Adjusting the biaxial strain in the (0001) plane to obtain a chosen minimum direct gap for BN (P6_3/mmc)

Using GPAW with HSE06@PBE, runs at several settings were made to find the biaxial strain in the (0001) plane at which the minimum direct gap of BN (P6_3/mmc) is 4.681 eV, within 0.009 eV. These calculations start from crystal structures which had been relaxed with rev-vdW-DF2 beforehand. Only the settings -0.75, 0, +0.75 and +1.5 % were available for the runs.

The search begins at 0 %, where the result is 4.805 eV.

As the value so far is too high and one run gives no direction, a second calculation at +1.5 % was carried out, with the result 4.687 eV. As this falls within the allowed deviation from 4.681 eV, the search stopped here, having taken two runs in total.